I want to know at what biaxial strain in the (0001) plane the band gap of AlB2N3 (P6_3mc) comes to 5.170 eV, within 0.010 eV, and I determine this from G0W0@PBEsol calculations run in VASP 6.6.1. All structures used here had already been relaxed with LDA. For this check, calculations are possible at -0.5, 0, +0.5 and +1 % only, and I cannot add intermediate settings.

A first calculation at +1 % yields 5.421 eV.

The first run was at the end of the setting range, and its value was too high. With only one direction left, I moved to +0.5 %, which gave 5.342 eV.

The straight line through the last two results meets the target at about -0.59 %. At -0.5 %, the closest setting, the result is 5.163 eV.

That meets the target within tolerance. I ended the search after three runs.